# A screen of crystals that contain oxygen for a chosen linear thermal expansion coefficient at 300 K

Which of 13 crystals that contain oxygen has a linear thermal expansion coefficient at 300 K of 12.15 ×10⁻⁶/K, within 0.30 ×10⁻⁶/K? The linear thermal expansion coefficient at 300 K is calculated for one candidate at a time with r2SCAN in VASP. Previous calculations have determined the shear modulus of each candidate. These values are collected in the table below.

| candidate | shear modulus (GPa) |
|---|---|
| SrAuO2 (P4/mmm) | 49.2 |
| ScVO4 (Cmcm) | 51.5 |
| Sc3InO (Pm-3m) | 66.3 |
| Zr3HfO8 (I-42m) | 69.6 |
| CdSO4 (Cmcm) | 29.6 |
| Si3GeO8 (Cmmm) | 203.8 |
| VAlO4 (Cmcm) | 75.2 |
| Ba2HfTiO6 (Fm-3m) | 112.5 |
| SiO2 (Pa-3) | 244.6 |
| Al2O3 (R-3c) | 168.4 |
| TiSi3O8 (Pmmm) | 182.1 |
| ScNbO4 (P2/c) | 69.2 |
| MgSO4 (Cmcm) | 58.1 |

The choice of candidates is guided by earlier results for crystals that contain oxygen: there, a higher shear modulus mostly comes with a smaller linear thermal expansion coefficient at 300 K.

The first candidate is TiSi3O8, with a calculated linear thermal expansion coefficient at 300 K of 4.68 ×10⁻⁶/K. The result is below the target. The search therefore moves to a crystal with a lower shear modulus, MgSO4 (58.1 GPa), which gives 11.98 ×10⁻⁶/K. That meets the target of 12.15 ×10⁻⁶/K within the tolerance, and the search stops after two runs.